Searching crystals that contain germanium for a target volume per atom

Here we go through 14 crystals that contain germanium, calculating the volume per atom of one at a time with PBEsol in VASP 6.6.1, until one reaches 12.38 Å³ within 0.30 Å³.

Below, each candidate is shown with its mean atomic mass, which is known beforehand.

```
candidate            mean atomic mass (u)
Ta2Si3Ge (C2)                          86
ZrGe3O8 (C222)                         36
NiRu2SiGe2 (P3m1)                      72
Ti2Pt2SiGe (Pmn2_1)                    98
ZrCo6SiGe5 (P6mm)                      64
ZnBeGeSnP4 (I-4)                       49
SiGePbN4 (Pm)                          52
Si2GeSnO8 (P2)                         31
CaGeN2 (I-42d)                         35
Hg2GePbO6 (R32)                        78
HfGe (Cmcm)                           126
Si4Ge3C (Amm2)                         43
WSiGe (P4mm)                           95
Na3LiGe8N12 (Cm)                       34
```

Among crystals that contain germanium, a higher mean atomic mass has in earlier results mostly gone with a larger volume per atom, and we use this to pick the next candidate.

The search begins with HfGe. Its calculated volume per atom is 17.73 Å³. Too high, so we pick a lower mean atomic mass. For NiRu2SiGe2, with 72 u, we get 12.94 Å³. A linear estimate from the last two results places the target near a mean atomic mass of 66 u. The closest remaining candidate is ZrCo6SiGe5, with 64 u. It gives 12.60 Å³. This crystal is the one we were looking for.